Which of 14 point defects in crystals that contain scandium has a maximum gap near the Fermi level of 1.282 eV, to within 0.100 eV? The maximum gap near the Fermi level is calculated for one candidate at a time, with LDA in CP2K.

From previous calculations we already know the change in volume per atom of each candidate. These values are collected in the following table.

```
candidate   crystal structure                                          defect  change in volume (%)
Sc2Ge2Te5               P-3m1                      Sb-doped, cell of 36 atoms                  −0.8
ScInN2                  P-3m1                      Sn-doped, cell of 36 atoms                  −0.1
Cs2NaScCl6              Fm-3m                      La-doped, cell of 40 atoms                   4.3
MgSc2Se4             I4_1/amd                      Bi-doped, cell of 28 atoms                   2.5
ScNiSb           half-Heusler                                        12.5% Ag                   2.5
YScO3                     R3c                                        8.33% Cl                   6.5
ScAlGa2N4               P-42m                       Y-doped, cell of 32 atoms                   1.6
Sc3AlN4                  R-3m                                        16.7% Cd                   2.6
YSc2InN4                 Pmm2  6.25% C, +2% biaxial strain in the (001) plane                   0.1
ScGe2SbTe5               P3m1                                        12.5% Tl                   1.1
YScInN3                  C2/m                                        16.7% Cd                   0.3
ScGaN2                   R-3m                                          25% Ca                   2.9
Y2Sc5InN8                C222                                          10% Ti                  −1.3
Sc2AlGaN4                 I-4                      In-doped, cell of 32 atoms                   2.5
```

Earlier results for point defects in crystals that contain scandium show that those with a larger change in volume per atom mostly have a larger maximum gap near the Fermi level, and we use this to guide the choice.

1. The first candidate is Sc3AlN4 with 16.7% Cd, whose maximum gap near the Fermi level comes out at 0.390 eV.
2. The result is below the target, so we move to a crystal with a larger change in volume per atom. We choose La-doped Cs2NaScCl6 (4.3 %), which gives 3.976 eV.
3. A linear estimate from the last two results suggests a change in volume per atom of about 3.0 %. Among those left, ScGaN2 with 25% Ca is nearest, with 2.9 %. Its result is 1.562 eV.

After three runs, the search stops without a match. Judging by the results so far and the rule that guided the search, the crystal we want should have a change in volume per atom between 2.6 % and 2.9 %, but none of the untried candidates falls in that range. The closest result was that of ScGaN2 with 25% Ca, at 1.562 eV.